# Selecting from crystals of space group Cm that contain phosphorus a crystal with a chosen effective hole mass

Which of 10 crystals of space group Cm that contain phosphorus reaches an effective hole mass of 0.22 mₑ, within 0.01 mₑ, is settled by calculation. With PBEsol in Quantum ESPRESSO, the candidates are treated one at a time. The following table gives, for each candidate, the band gap obtained in earlier calculations.

| candidate | band gap (eV) |
|---|---|
| Ga5SbAs2P2 | 0.49 |
| AlGa2In2P5 | 1.34 |
| In7AsP6 | 0.39 |
| Al7AsP6 | 1.35 |
| Al4As3P | 1.58 |
| Ga3In3As2P4 | 0.32 |
| GaIn4AsP4 | 0.39 |
| Ga5As4P | 0.67 |
| Ga7AsP6 | 1.39 |
| Al4In2As5P | 1.16 |

Earlier results for crystals of space group Cm that contain phosphorus show that those with a larger band gap mostly have a larger effective hole mass. This guides the choice of the next candidate. The first candidate is Al7AsP6, whose effective hole mass comes out as 0.33 mₑ. The result lies above the target. We therefore turn to a crystal with a smaller band gap, namely Ga5As4P (0.67 eV), and obtain 0.12 mₑ. This is too low, so the next candidate should have a larger band gap: Al4In2As5P, with a band gap of 1.16 eV. It gives 0.22 mₑ. This crystal is therefore the one we were looking for.